Minimum direct gap of SiO2 (P4_12_12) as a function of thickness of a film with (001) faces

The task is to determine the thickness of a film with (001) faces at which the minimum direct gap of SiO2 (P4_12_12) reaches 3.67 eV, within 0.01 eV. This is addressed by calculations with PBE in VASP 6.6.1. Only the following settings can be evaluated: 7.1, 8.9, 10.7 and 12.4 Å.

The starting point is 8.9 Å. The result there is 3.62 eV.

This is below the target. As a single run does not show in which direction to move, a second run is made at 7.1 Å. It gives 3.55 eV.

As the last step went the wrong way, the next setting, 10.7 Å, is chosen on the other side. It gives 3.68 eV.

This meets the tolerance, and the search is complete after three runs.